Target: a volume per atom of 12.690 Å³ for GaInO3 (Cm), with a tolerance of 0.010 Å³. The setting to vary is the biaxial strain in the (100) plane, and the calculations use MACE-MPA-0 in MACE 0.3.16. We can only run the calculations at -3, -1.5, 0, +1.5 and +3 %.

First setting: 0 %. Result: 12.453 Å³. Because stretching a crystal usually gives it more volume and the current value is too low, the next setting to try is +1.5 %. This yields 12.553 Å³. A straight line through the last two runs reaches the target at about +3.6 %. The nearest available setting is +3 %, which gives 12.686 Å³. This meets the target of 12.690 Å³ within the tolerance. The search is complete.